Our question concerns NiRuSi4 (R-3m): for which pressure is its volume per atom equal to 13.589 Å³, within a tolerance of 0.030 Å³? We answer it by calculation, using VASP with PBEsol. Only the settings 0, 2, 4 and 8 GPa are available for the calculations.

To begin with, we try 0 GPa, and the result is 13.904 Å³. The value so far is too high. We know that pressure lowers the volume per atom, so the next setting to try is 4 GPa. It gives 13.588 Å³. This is within the tolerance of the target, so the search ends here after two runs. Interpolation between the runs places the exact value of 13.589 Å³ at about 3.99 GPa.